## Screening crystals of space group P1 for a target band gap

Which of the 9 crystals of space group P1 reaches a band gap of 1.219 eV, within 0.100 eV? To answer this, LDA calculations in GPAW 26.7.0 are run for one candidate at a time. Each candidate's formation energy, known from earlier calculations, appears in the following table.

```
candidate	formation energy (eV/atom)
FeCoPdPtB4	-0.26
Al2In4B2Sb3As5	0.03
Mg4Si3GeN8	-1.32
Mg3ZnTeSe3	-0.99
Cs2Ge2I2Br3Cl	-1.35
Bi4Sb4Te10SeS	-0.17
Mg4SiGe3N8	-1.01
Al2In10Sb10AsP	-0.11
Si3GeSe4S4	-0.48
```

In earlier results for crystals of space group P1, the band gap is mostly smaller where the formation energy is higher. This is used to choose the next candidate.

The search opens with Mg4Si3GeN8, which gives 3.948 eV.

The value lies above the target, so the search turns to a higher formation energy and takes Si3GeSe4S4, at -0.48 eV/atom. This gives 1.612 eV.

From a linear estimate through the last two results, the target lies near a formation energy of -0.34 eV/atom. The closest remaining candidate is FeCoPdPtB4, at -0.26 eV/atom, which gives 0.000 eV.

No remaining candidate has a formation energy between -0.48 eV/atom and -0.26 eV/atom, which is where the results so far and the guiding rule put the wanted crystal. The search therefore ends without finding it. The nearest value was 1.612 eV, obtained for Si3GeSe4S4.